## The minimum direct gap of MgCd3Te4 (P3m1) as a function of strain along [11-20] under uniaxial stress: locating a target value

At what strain along [11-20] under uniaxial stress does the minimum direct gap of MgCd3Te4 (P3m1) reach 0.905 eV, to within 0.004 eV? We answer this with PBE calculations in GPAW 26.7.0. Since calculations could be done at 0, +1, +2 and +3 % only, the question must be answered among these values.

At 0 %, the starting point, the result is 0.933 eV. Starting from the end of the range gave a value that was too high. That leaves settings on one side only. With +2 % the result is 0.874 eV.

A straight line through the last two runs reaches the target at about +0.9 %. The nearest available setting is +1 %, which gives 0.903 eV. This is within the tolerance, so the search ends here.